MgNi4Ge (P-6m2): mean nearest-neighbour distance against pressure

Task: find the pressure at which the mean nearest-neighbour distance of MgNi4Ge (P-6m2) reaches 2.333 Å, within 0.003 Å. Calculations with PBEsol in VASP 6.6.1. Runs are available only at 0, 5, 10 and 15 GPa.

Run 1, at 15 GPa: 2.317 Å. Because pressure usually brings the atoms closer together, a value that is too low calls for a step toward 10 GPa. Run at 10 GPa: 2.334 Å. The result is close enough to 2.333 Å. Search ends. Interpolation between the bracketing runs gives about 10.29 GPa for 2.333 Å.